The basal-plane product of resistivity and mean free path is to be calculated, candidate by candidate, for 12 crystals of space group P-62m until one matches 14.300 ×10⁻¹⁶ Ω m² within 0.900 ×10⁻¹⁶ Ω m². All runs use PBE in VASP.

The table lists the volume per atom for every candidate, taken from previous calculations.

| candidate | volume per atom (Å³) |
|---|---|
| Ta2VN3 | 10.99 |
| Li5Zn | 17.38 |
| TaAs | 20.28 |
| Ta2RuN3 | 11.21 |
| Li5Mg | 20.15 |
| Ta2NbN3 | 11.53 |
| TaC | 12.24 |
| TiAl5 | 16.53 |
| LiZn5 | 14.60 |
| Ta2MoN3 | 11.35 |
| TaN | 11.55 |
| Ru5Re | 13.93 |

Guided by earlier results for crystals of space group P-62m, in which the basal-plane product of resistivity and mean free path is mostly smaller where the volume per atom is larger, the search proceeds accordingly.

We start with TaN, which gives 33.794 ×10⁻¹⁶ Ω m². The value is too high. Next comes Li5Mg, with a larger volume per atom of 20.15 Å³, giving 11.597 ×10⁻¹⁶ Ω m². Since the value lies below the target, we choose Li5Zn, a crystal with a smaller volume per atom (17.38 Å³). It returns 12.153 ×10⁻¹⁶ Ω m². The result falls short of the target. We turn to LiZn5, whose volume per atom is smaller at 14.60 Å³, and obtain 12.252 ×10⁻¹⁶ Ω m². To raise the result, the search moves to a smaller volume per atom with Ru5Re (13.93 Å³), which gives 7.479 ×10⁻¹⁶ Ω m². Against expectation, the value for Ru5Re moved away from the target, showing that volume per atom is not all that counts. To raise the result, the search moves to a smaller volume per atom with TaC (12.24 Å³), which gives 14.615 ×10⁻¹⁶ Ω m². After six runs, this crystal is identified as the one sought.